# Selecting from crystals of space group P-43m by band gap

The question is which of 14 crystals of space group P-43m has a band gap of 0.92 eV. A tolerance of 0.10 eV is allowed. Each candidate is calculated one at a time with PBEsol in FLEUR. The structures used here come from a relaxation with PBE. The mean atomic mass is known for all candidates. The table gives it.

| candidate | mean atomic mass (u) |
|---|---|
| Al5Ga3Au4 | 94.3 |
| SrLi3InTe4 | 81.5 |
| B4SbAs3 | 48.7 |
| NbAg3S4 | 68.1 |
| PdPtSi | 109.9 |
| GaIn3Sb4 | 112.7 |
| Be4SeS3 | 26.4 |
| Al3InSb4 | 85.4 |
| Al3InN4 | 31.5 |
| Al3InAs4 | 61.9 |
| Al3InP4 | 40.0 |
| SiGe7 | 67.1 |
| SiC7 | 14.0 |
| Ga4Sb3P | 84.4 |

Earlier results for crystals of space group P-43m show a pattern. Those with a higher mean atomic mass mostly have a smaller band gap. This guides the choice.

The search begins with SiGe7. It gives 0.00 eV.

Too low. The next candidate needs a lower mean atomic mass. We take Al3InP4, at 40.0 u. The result is 1.67 eV.

The last two results define a straight line. It reaches the target at a mean atomic mass of roughly 52.2 u. The nearest candidate left is B4SbAs3, at 48.7 u, which gives 0.94 eV.

This crystal is the one we were looking for. The search ends.